Target: a lattice parameter a of 4.19 Å ± 0.01 Å for BiSbTe3 (single layer), by adjusting the share of Te replaced by Se. Calculations: PET-OMat-S, UPET. The calculations can be run at 0, 16.7, 50, 83.3 and 100 % and at no other settings.

The search begins at 50 %, with a result of 4.27 Å. The result lies above the target. To find the direction, a second run at 16.7 % follows, giving 4.36 Å. From a linear estimate the target lies at about 80 %. Running at the nearest setting, 83.3 %, yields 4.19 Å. That is close enough to the target of 4.19 Å, and no further runs are needed.